The question is which of 10 crystals of space group Pm that contain sulfur has a minimum direct gap of 1.141 eV, within 0.030 eV. We calculate the minimum direct gap with r2SCAN+rVV10 in VASP, one candidate at a time.

Each candidate's mean nearest-neighbour distance is already known from earlier calculations, and the table shows them.

| candidate | mean nearest-neighbour distance (Å) |
|---|---|
| Ge4TeSeS2 | 2.501 |
| HfSeS | 2.578 |
| Ge4Se3S | 2.509 |
| Ge2SeS | 2.465 |
| Sn4TeSeS2 | 2.682 |
| Ge2Sn2Te2SeS | 2.653 |
| MgPbSeS | 2.694 |
| Sn4Te2SeS | 2.802 |
| Pb8Te3Se4S | 3.028 |
| Ge4Te3S | 2.672 |

So for crystals of space group Pm that contain sulfur, the earlier results suggest a rule: when the mean nearest-neighbour distance is larger, the minimum direct gap is mostly smaller. We use that to pick candidates. We start with Sn4TeSeS2, and its minimum direct gap comes out at 0.937 eV. Too low. We go to a smaller mean nearest-neighbour distance and take HfSeS, whose mean nearest-neighbour distance is 2.578 Å. That gives 0.867 eV. Against what the rule of thumb suggests, HfSeS takes us further from the target, which shows the mean nearest-neighbour distance isn't the whole story. We're under the target, so the next candidate should have a smaller mean nearest-neighbour distance. Ge2SeS has 2.465 Å, and it comes out at 1.149 eV. That meets the target of 1.141 eV within the tolerance, so this crystal is the answer. The search took three runs.